## Searching among crystals of two elements for a chosen minimum direct gap

Which of 13 crystals of two elements has a minimum direct gap of 3.13 eV, within 0.10 eV? We answer this by calculating candidates one by one with PW91 in PySCF 2.15.1. Before these calculations, all structures were relaxed with PBEsol. Below we list the mean atomic mass of all candidates, which is already known.

| candidate | mean atomic mass (u) |
|---|---|
| CaS (rock salt) | 36.1 |
| TiO2 (P4_2/nmc) | 26.6 |
| LiH (rock salt) | 4.0 |
| CaTe (rock salt) | 83.8 |
| SnSe2 (I-42d) | 92.2 |
| Na2Te (antifluorite) | 57.9 |
| BN (wurtzite) | 12.4 |
| TeO2 (P2_12_12_1) | 53.2 |
| CaSe (rock salt) | 59.5 |
| AlP (zinc blende) | 29.0 |
| SiC (zinc blende) | 20.0 |
| Li2O (antifluorite) | 10.0 |
| TlI (CsCl type) | 165.6 |

For crystals of two elements, a higher mean atomic mass mostly goes with a smaller minimum direct gap, as earlier results show. We use this to choose among the candidates.

1. A first calculation for SiC yields a minimum direct gap of 4.76 eV.
2. The value lies above the target, so the next candidate should have a higher mean atomic mass. We choose CaSe (59.5 u) and obtain 2.98 eV.
3. The last two results, taken along a straight line, point to a mean atomic mass of about 56.2 u. Among those left, Na2Te with 57.9 u is nearest, and it gives 1.99 eV.
4. Here the rule of thumb fails: Na2Te lies further from the target, which shows that the mean atomic mass is not the only factor. Being below the target, this points to a lower mean atomic mass, so we try AlP at 29.0 u. It yields 3.26 eV.
5. From a linear estimate based on the last two candidates, a mean atomic mass of about 32.0 u should meet the target. The nearest remaining crystal is CaS, with 36.1 u, and its result is 3.19 eV.

That settles the search: this crystal is the one that was looked for.